## Which of the crystals of space group P-43m reaches a target Young's modulus

The question is which of 9 crystals of space group P-43m has a Young's modulus of 146.34 GPa, within 3.00 GPa. To answer it, the Young's modulus is calculated with r2SCAN in GPAW, one candidate after the other.

Earlier calculations give the formation energy for every candidate, as shown in the table.

| candidate | formation energy (eV/atom) |
|---|---|
| Al4SbAs3 | -0.5161 |
| Ga4SbAs3 | -0.3770 |
| Ge7C | 0.3060 |
| In4SbP3 | -0.3095 |
| ZnCd3Te4 | -0.5591 |
| SiGe7 | 0.0076 |
| In4SbAs3 | -0.3419 |
| Si7Ge | 0.0068 |
| Al4As3P | -0.6605 |

For crystals of space group P-43m, earlier results suggest that the formation energy and the Young's modulus tend to rise together. Candidates with a higher formation energy are therefore expected to have a higher Young's modulus.

1. We start with Al4SbAs3, which gives 103.11 GPa.
2. The result lies below the target. The next candidate therefore has a higher formation energy: In4SbP3, at -0.3095 eV/atom, which gives 78.57 GPa.
3. The rule of thumb did not hold for In4SbP3, whose result lies further from the target. The formation energy alone does not decide the outcome, and the search continues. To bring the value up, the search moves to a higher formation energy. With 0.3060 eV/atom, Ge7C is chosen, and it gives 146.44 GPa.

That matches the target of 146.34 GPa, so this is the crystal that was sought.